Exercise: which of 8 crystals that contain vanadium has a minimum direct gap of 1.1 eV, within 0.1 eV? The minimum direct gap is calculated one candidate at a time with G0W0@PBE in VASP. Before the calculations, each structure was relaxed using PBEsol. The candidates and their known mean atomic masses:

| candidate | structure | mean atomic mass (u) |
|---|---|---|
| VBO4 | I-4 | 20.96 |
| VInC2 | P6_3mc | 47.45 |
| Na3VO4 | I-42m | 22.99 |
| Li2VSbO6 | R-3 | 28.26 |
| Li4VInO6 | Cm | 24.13 |
| V2AgHO6 | R3 | 30.68 |
| VGaO4 | Cmmm | 30.78 |
| LaV2InO8 | I-4m2 | 40.30 |

The choice is guided by a trend seen in earlier results for crystals that contain vanadium: a higher mean atomic mass mostly comes with a smaller minimum direct gap. Start with Li2VSbO6. The result is 3.2 eV. The value exceeds the target, so the choice moves to a higher mean atomic mass. LaV2InO8 (40.30 u) gives 4.1 eV. This departs from the rule of thumb, since the result for LaV2InO8 moved away from the target. The mean atomic mass is not all that counts. The search continues. Since the value is above the target, VInC2 is chosen for its higher mean atomic mass (47.45 u). Result: 1.1 eV. Since this agrees with the target 1.1 eV, the crystal sought has been found.